### The strain along [010] under uniaxial stress at which B8PN7 (Pm) reaches a target minimum direct gap

We look for the strain along [010] under uniaxial stress that brings the minimum direct gap of B8PN7 (Pm) to 4.50 eV within 0.03 eV, using GFN1-xTB in tblite. Runs are possible at -1.6, -0.8, 0, +0.8 and +1.6 %, and at no other setting.

The first run, at -0.8 %, gives 4.00 eV. The result lies below the target. To find the direction, we run at +0.8 %, which yields 4.35 eV.

The linear estimate from the last two runs points to about +1.49 %. We run at +1.6 %, the closest available setting, and obtain 4.48 eV. With this run the target 4.50 eV is met within the tolerance. The search is complete after three runs.